# Selecting one of the crystals of space group R32 by its density

The aim was to find, among 12 crystals of space group R32, a crystal whose density is 4.618 g/cm³ to within 0.100 g/cm³. Each candidate was calculated separately using SevenNet-l3i5 in SevenNet.

The candidates and their known mean atomic masses are as follows.

```
candidate   mean atomic mass (u)
MgSnO3                        38
CdTiO3                        42
LaSn2PbO6                     68
BaSc2NbO6                     42
CuSnO3                        46
MgSc2NbO6                     30
CsBe2BO3F2                    28
BaSc2SnO6                     44
TiAl2PbO6                     41
BaSc2ZrO6                     41
CaSc2NbO6                     32
SrSc2NbO6                     37
```

Among crystals of space group R32, a higher mean atomic mass has generally gone together with a higher density in earlier results. The selection here is guided accordingly.

For the first candidate, BaSc2NbO6, the density comes out as 4.999 g/cm³.

That is too high, so the next candidate should have a lower mean atomic mass: MgSnO3, at 38 u. It gave 5.415 g/cm³.

This result for MgSnO3 runs against the expected trend, so the mean atomic mass cannot be relied on entirely. Since the result is above the target, I chose a crystal with a lower mean atomic mass, namely CaSc2NbO6 (32 u), which gave 4.153 g/cm³.

A linear estimate from the last two points places the target near a mean atomic mass of 34 u. The closest remaining candidate is SrSc2NbO6, at 37 u, which yielded 4.612 g/cm³.

With this result, the crystal sought has been found, after four runs.